The search covers 13 films that contain antimony. The target is an ionisation energy of 4.11 eV with a tolerance of 0.10 eV, and each candidate is calculated singly with PBE in Quantum ESPRESSO.

For each candidate, earlier calculations provide the mean nearest-neighbour distance. They are summarised below.

```
candidate        crystal structure                     film  mean nearest-neighbour distance (Å)
PdSbTe(001)                  P2_13                    6.6 Å                                 2.68
In4SbAsP2(010)                  Cm                    6.6 Å                                 2.62
PbSbAsO6(11-20)               P312                    7.8 Å                                 1.92
In2BiSb(110)                     –   9 Å, Bi at the surface                                 2.87
Ga3SbAsP(11-20)               P3m1                    4.1 Å                                 2.42
AlGaSbAs(11-20)               P3m1                    4.2 Å                                 2.51
PbSb2O6(11-20)               P-31m                    8.1 Å                                 2.02
In2SbAs(110)                     –   9 Å, As at the surface                                 2.74
In2SbP(11-20)                  R3m                    6.7 Å                                 2.64
In3SbAsP(100)                    –   9 Å, As at the surface                                 2.65
In3Sb2P(11-20)                P3m1                    6.8 Å                                 2.72
AlInSbP(11-20)                P3m1                    6.4 Å                                 2.51
Al3SbAs2(110)                    –  12 Å, Sb at the surface                                 2.49
```

In films that contain antimony, the ionisation energy and the mean nearest-neighbour distance have mostly varied in opposite directions in earlier results. The search relies on this tendency when choosing candidates.

PbSbAsO6(11-20) is calculated first. The result is 7.20 eV.

This result is too high. A crystal with a larger mean nearest-neighbour distance is taken next. This is In2BiSb(110), with a mean nearest-neighbour distance of 2.87 Å, and it gives 4.17 eV.

This crystal is therefore the one sought, and the search ends.